The aim is to find the biaxial strain in the (010) plane at which the density of Nb2W3C2N3 (Pm) reaches 11.844 g/cm³, within 0.030 g/cm³. This is determined by calculations with PET-OMat-S in UPET. Runs can be performed at 0, +1, +2 and +3 %, and at no other setting.

At +2 %, the first run yields 12.021 g/cm³.

It is known that stretching a crystal usually lowers its density. As the value was too high, the search moved to +3 %, and the result was 11.833 g/cm³.

This is within the tolerance, and the search was stopped after two runs.